The aim is to find the biaxial strain in the (001) plane that brings the Fermi velocity of LaC2 (I4/mmm) to 7.64 ×10⁵ m/s with a tolerance of 0.01 ×10⁵ m/s. Calculations are carried out at the r2SCAN level in the unnamed plane-wave code. The crystal structures had previously been relaxed with PBEsol. The settings considered here are limited to -1, 0, +1 and +2 %.

At 0 %, the first run returns 7.71 ×10⁵ m/s. This exceeds the target, and a single run does not indicate the direction of change, so a second run is performed at -1 %, giving 7.79 ×10⁵ m/s. From a linear estimate through the last two points, the target should lie at roughly +0.9 %. At +1 %, the closest available setting, we obtain 7.64 ×10⁵ m/s. This value meets the target within the tolerance, and no further calculations are required.